# Determination of the strain along [010] under uniaxial stress that yields a prescribed volume per atom in Bi2Sb4Te7Se2 (C2/m)

Calculations with LDA in SIESTA 5.4.2 are used to find the strain along [010] under uniaxial stress for which Bi2Sb4Te7Se2 (C2/m) attains a volume per atom of 30.898 Å³, to within 0.010 Å³. The settings considered here are restricted to 0, +0.8, +1.6 and +2.4 %.

The first run, at +2.4 %, yields 31.042 Å³.
It is known that stretching a crystal usually gives it more volume. With the current value too high, the calculation was therefore repeated at +0.8 %, which yielded 30.904 Å³.
The target is thus reached within the tolerance, and the search was completed after two runs.